The task is to identify which of 17 crystals that contain rhenium has a net spin moment per atom within 0.030 μB of 0.288 μB, calculating the net spin moment per atom with PBEsol in GPAW 26.7.0 for one candidate at a time. Earlier calculations already provide the volume per atom for each candidate. These values are:

```
candidate        structure  volume per atom (Å³)
Fe3ReN               Pm-3m                10.485
Fe3Pt2Re3             Amm2                13.229
Mn3Zn4Re            P4/mmm                13.119
FeNi5PdRe           P4/mmm                11.625
MnCd2Re5Ge4           Cmmm                17.440
Mn2ReSnC            P4/mmm                12.410
AlFeRe2               Pmmm                13.387
ReWPb2O6             Fm-3m                12.511
Cs2ReCl6             Fm-3m                29.434
Fe2ReSi            Heusler                11.749
PtReSb        half-Heusler                19.411
Pt2Re2SnSb             R3m                19.185
GaCo2Re            Heusler                12.343
Co2ReSi            Heusler                11.756
Ba2ReGeO6            P-3m1                14.765
Mn3Cd2Re3Ge4          Cmmm                16.837
Ru2ReSi            Heusler                13.530
```

Earlier results show a trend for crystals that contain rhenium. Those whose volume per atom is larger mostly have a smaller net spin moment per atom, and this guides the selection.

1. Candidate 1, Mn2ReSnC, yields 0.526 μB.
2. Too high. Next is Ba2ReGeO6, whose volume per atom is larger at 14.765 Å³. Result: 0.267 μB.

This crystal meets the target of 0.288 μB, and the search stops here.